Calculations with SevenNet-0 in SevenNet were made to find at which biaxial strain in the (0001) plane the in-plane stress of CsTlPb2F6 (R3) would come to 0.480 GPa, with a tolerance of 0.040 GPa. Only the settings -1, -0.5, +0.5 and +1 % were open to calculation.

The value obtained in the first run, at −0.5 %, was −0.213 GPa.

So far the result had been too low. It is known that more stretching needs more tensile stress. The search therefore moved to +1 %, and this gave 0.454 GPa.

Since the value was within the tolerance, the search concluded, having required two runs in all.